We search 14 crystals of four elements for one with a band gap of 3.21 eV, within 0.20 eV, and calculate each candidate in turn with HSE06 in VASP 6.6.1. All structures come from a prior relaxation with PBEsol.

For each candidate we already know the mean atomic mass, as listed below.

| candidate | structure | mean atomic mass (u) |
|---|---|---|
| YSc2In3N6 | C2/m | 50.6 |
| LaYH2O4 | Pm | 36.7 |
| Si9GePb2C12 | P3m1 | 36.8 |
| Cd4TeSe2S | Pm | 95.9 |
| La3Lu4YO12 | Pm | 69.9 |
| ZnCd2HgTe4 | Cm | 125.1 |
| Zn3Hg2SeS4 | R3m | 80.5 |
| Gd2AlGaO6 | R3 | 50.7 |
| ZnAlAsS | R3m | 49.8 |
| BaSrZr2O6 | P4/mmm | 50.3 |
| Cs2NaYBr6 | Fm-3m | 85.7 |
| HfSnSe2S2 | P1 | 86.5 |
| Na2Ga2Te3Se | Fmm2 | 80.9 |
| GaSb3Te4Se2 | Cm | 110.3 |

For crystals of four elements, earlier results link a higher mean atomic mass to a smaller band gap in most cases, and we pick candidates accordingly.

1. We start with HfSnSe2S2, which gives 0.45 eV.
2. We need a higher result, so we take ZnAlAsS, with a lower mean atomic mass of 49.8 u. The calculation gives 2.23 eV.
3. Since the value is too low, we try LaYH2O4, which has a lower mean atomic mass (36.7 u). It gives 5.52 eV.
4. The result is too high. Next comes Si9GePb2C12, whose mean atomic mass is higher at 36.8 u, and it yields 2.62 eV.

No untried candidate lies in the range the search now points to. The results and the search rule call for a mean atomic mass between 36.7 u and 36.8 u. The closest we get is 2.62 eV, for Si9GePb2C12, so the search ends without a match.